Locating a prescribed maximum zone-centre phonon frequency without LO shift within a set of crystals of four elements

The question is which of 15 crystals of four elements has a maximum zone-centre phonon frequency without LO shift of 180 cm⁻¹, to within 20 cm⁻¹. Candidates are calculated one after the other with PET-OMat-S+D3(BJ) in UPET 0.3.1. The volume per atom of every candidate is known from earlier calculations. The following table collects these values.

| candidate | structure | volume per atom (Å³) |
|---|---|---|
| WMoSe2S2 | P3m1 | 18.6 |
| Cd4TeSe2S | Pm | 29.2 |
| Cs2ZnPbBr6 | I4/m | 34.8 |
| TaNb2VO10 | Pm | 13.8 |
| Sc2AlInN4 | P4/mmm | 11.0 |
| YSc3InN5 | Cm | 12.2 |
| GaIn2SbAs2 | Cm | 28.6 |
| In5CuSe4S4 | Cmm2 | 25.8 |
| LaSc5GaN7 | Cm | 12.1 |
| AlGa2As2P | Imm2 | 21.9 |
| Al2InSbP2 | Imm2 | 24.3 |
| AlGa2BAs4 | Pm | 20.4 |
| Mg2In2Te2Se3 | P-3m1 | 27.7 |
| In2Bi2Te3Se3 | Cm | 29.8 |
| GaInCu2O4 | R-3m | 12.5 |

For crystals of four elements, the maximum zone-centre phonon frequency without LO shift has mostly decreased as the volume per atom increased in earlier results. The choice of the next candidate follows this pattern.

Cd4TeSe2S is calculated first. The result is 263 cm⁻¹.

Since the result is too high, a candidate with a larger volume per atom is chosen. In2Bi2Te3Se3 has a volume per atom of 29.8 Å³ and gives 186 cm⁻¹.

With this result the sought crystal is found. The search is complete.